## What pressure gives Hf3TiO8 (P2/m) the wanted minimum direct gap

For Hf3TiO8 (P2/m) I look for the pressure that brings the minimum direct gap to 2.372 eV, give or take 0.005 eV, using PBE in GPAW 26.7.0. My calculations are restricted to 0, 1.5, 3 and 6 GPa, so the answer has to come from those runs.

At 0 GPa the first run gives 2.348 eV. With the first run at an end of the range and its value too low, only settings on one side remain. I tried 3 GPa and got 2.398 eV.

A straight line through the last two runs reaches the target at about 1.4 GPa. The nearest available setting is 1.5 GPa, which gives 2.373 eV. That is inside the tolerance, and I need no further runs.